We look among 13 crystals of space group Immm that contain sulfur for one whose lattice parameter a is 3.970 Å, to within 0.030 Å. Each candidate is calculated separately with PET-MAD-S 1.6 in UPET 0.3.1.

The table lists the known mean atomic mass of each candidate.

<table>
<tr><th>candidate</th><th>mean atomic mass (u)</th></tr>
<tr><td>Zn3Se2S</td><td>64.4</td></tr>
<tr><td>Sn5Se4S</td><td>94.1</td></tr>
<tr><td>CdPb2S3</td><td>103.8</td></tr>
<tr><td>Ge2SnS3</td><td>60.0</td></tr>
<tr><td>Ba2SrS3</td><td>76.4</td></tr>
<tr><td>Pb5Se2S3</td><td>129.0</td></tr>
<tr><td>Pb5Se4S</td><td>138.4</td></tr>
<tr><td>Cd5Se4S</td><td>91.0</td></tr>
<tr><td>Rb2PtS2</td><td>86.0</td></tr>
<tr><td>Cd3Se2S</td><td>87.9</td></tr>
<tr><td>MgPb2SeS2</td><td>97.0</td></tr>
<tr><td>GaIn2S3</td><td>65.9</td></tr>
<tr><td>SnPb2S3</td><td>104.9</td></tr>
</table>

In earlier results for crystals of space group Immm that contain sulfur, mean atomic mass and lattice parameter a mostly rise together: a higher mean atomic mass, a larger lattice parameter a. That tells us where to look.

1. Pb5Se2S3 first. Its lattice parameter a is 4.281 Å.
2. Too high. So next a crystal with a lower mean atomic mass: MgPb2SeS2, whose mean atomic mass is 97.0 u. It gives 4.023 Å.
3. Join the last two results with a straight line and the target falls at a mean atomic mass near 90.4 u. We take Cd5Se4S, with 91.0 u, and get 3.981 Å.

Cd5Se4S gives 3.981 Å, which meets the target of 3.970 Å. That took three runs.